This search goes through 12 crystals of space group P-43m that contain nitrogen to find one whose shear modulus is 84.31 GPa, within 5.00 GPa. Candidates are run one at a time with PET-MAD-S 1.6 in UPET. We start from the volume per atom of the candidates, taken from earlier calculations and collected in the table below.

| candidate | volume per atom (Å³) |
|---|---|
| Al4P3N | 17.45 |
| B4PN3 | 7.43 |
| In4AsN3 | 18.32 |
| Ga3InN4 | 12.35 |
| Ga4Sb3N | 23.51 |
| LiZnN | 10.01 |
| B4P3N | 10.18 |
| Mg4TiN4 | 12.35 |
| GaIn3N4 | 14.44 |
| Ga4AsN3 | 13.86 |
| In3BN4 | 12.41 |
| Ga4As3N | 19.44 |

For crystals of space group P-43m that contain nitrogen, earlier results suggest that the shear modulus is mostly lower when the volume per atom is larger. The choice of candidates follows this trend.

1. The search begins with B4PN3, whose shear modulus is 258.49 GPa.
2. The target lies below this result, so the search continues with Ga4As3N, which has a larger volume per atom of 19.44 Å³. It yields 45.32 GPa.
3. From a straight line through the last two points, the target should lie near a volume per atom of 17.24 Å³. Among the remaining candidates, Al4P3N (17.45 Å³) is closest, and it yields 62.27 GPa.
4. Fitting a straight line to the last two results places the target at a volume per atom of about 14.86 Å³. GaIn3N4, at 14.44 Å³, is the closest of those left, and its result is 64.88 GPa.
5. The result is below the target. We move to a crystal with a smaller volume per atom, In3BN4 at 12.41 Å³, and obtain 103.85 GPa.
6. A linear estimate based on the last two results points to a volume per atom of about 13.43 Å³. The nearest candidate still available is Ga4AsN3, with 13.86 Å³. It gives 80.25 GPa.

Since this matches 84.31 GPa within the tolerance, the search ends with this crystal.